# Finding the right pressure for the band gap of BaSe (rock salt)

For BaSe (rock salt), we want a band gap of 2.633 eV (within 0.010 eV) and ask which pressure gives it. Calculations with HSE06@PBE in GPAW were used to find out. For the crystal structures we relied on a previous relaxation done with PBEsol. The calculations could be done at 0, 1.5, 3 and 6 GPa only.

We started at 3 GPa and got 2.568 eV.

Since this is too low and we do not yet know which way the value changes, we also ran 1.5 GPa, which gives 2.636 eV.

That lies within the tolerance of the target, so no more runs are needed.